Among 15 crystals that contain cadmium, we look for one whose band gap comes to 5.344 eV within 0.200 eV, calculating the band gap with GLLB-SC in GPAW for one candidate after another. The crystal structures used here had been relaxed beforehand with PBE. The candidates are listed below together with their mean atomic mass, which is known already.

| candidate | mean atomic mass (u) |
|---|---|
| KCdCO3F (P-6m2) | 32.9 |
| ZnCd2TeSe2 (P3m1) | 96.0 |
| CdSnF6 (R-3) | 43.1 |
| MgCd2TeSe2 (P3m1) | 89.1 |
| MgTi2CdO6 (R3) | 32.8 |
| Cd2TeS (P-4m2) | 96.1 |
| MgZn2CdSe4 (Pm) | 72.9 |
| Zn5CdO6 (P3m1) | 44.6 |
| Cd4Te3Se (P-43m) | 113.9 |
| CdHg5Te6 (C2) | 156.7 |
| Cd4TeS3 (P-43m) | 84.2 |
| TiCdCu2Te4 (I-42m) | 99.7 |
| Cd3SeS2 (P3m1) | 80.1 |
| Cd3TeSeS (Imm2) | 96.0 |
| Cd4TeSeS2 (Pm) | 90.0 |

Earlier results for crystals that contain cadmium show that those with a higher mean atomic mass mostly have a smaller band gap. This guides the choice among the candidates.

1. For the first candidate, Zn5CdO6, the band gap is found to be 1.411 eV.
2. As the last result is too low, we move to MgTi2CdO6, whose mean atomic mass is lower at 32.8 u, and obtain 5.314 eV.

This is the crystal that was sought, and the search ends here.